Which biaxial strain in the (0001) plane gives the wanted mean nearest-neighbour distance for ZrSnSeS3 (P3m1)

The mean nearest-neighbour distance of ZrSnSeS3 (P3m1) should come to 2.5903 Å, within 0.0010 Å. I search over the biaxial strain in the (0001) plane, with r2SCAN+D3(BJ) in VASP 6.6.1. My choice is limited to -0.75, 0, +0.75 and +1.5 %.

First run, at +1.5 %: 2.6015 Å. So far the result is too high. I know that stretching a crystal usually moves its atoms apart. That points to +0.75 %, and there I got 2.5946 Å. Drawing a straight line through the last two results, I expect the target at about +0.28 %. At 0 %, the nearest setting, the result is 2.5878 Å. No setting meets the tolerance. The target lies between the results of 0 % and +0.75 %, but neither is close enough. The closer one is 0 %, with 2.5878 Å. A straight line between the two results reaches 2.5903 Å at about +0.28 %.